### Looking through films that contain selenium for a given ionisation energy

The question is which of 8 films that contain selenium has an ionisation energy of 5.13 eV, within 0.05 eV. I calculated the ionisation energy for one candidate at a time, with PBEsol in VASP.

Each candidate's band gap is known from earlier calculations, as follows:

```
candidate           crystal structure    film  band gap (eV)
PbSe(110)                   rock salt   4.4 Å            1.5
ZnSe(11-20)                  wurtzite   4.0 Å            2.8
Mg4TeSeS2(11-20)                 P3m1   4.2 Å            3.1
MgCd2HgSe4(010)                    Cm  10.7 Å            1.3
Cd2SeS(11-20)                    R-3m   3.9 Å            1.0
GaCuSeS(11-20)                   P3m1   7.7 Å            0.7
GeSe(11-20)                       R3m  15.7 Å            0.5
MgCd4Te2Se3(11-20)                R3m   8.8 Å            1.5
```

Earlier results for films that contain selenium show that those with a larger band gap mostly have a higher ionisation energy. I used that to choose among the candidates.

1. Cd2SeS(11-20) came first. Its ionisation energy is 5.29 eV.
2. Too high, so I picked GaCuSeS(11-20), whose band gap is smaller at 0.7 eV. Its result is 5.16 eV.

That settles it, after two runs in total.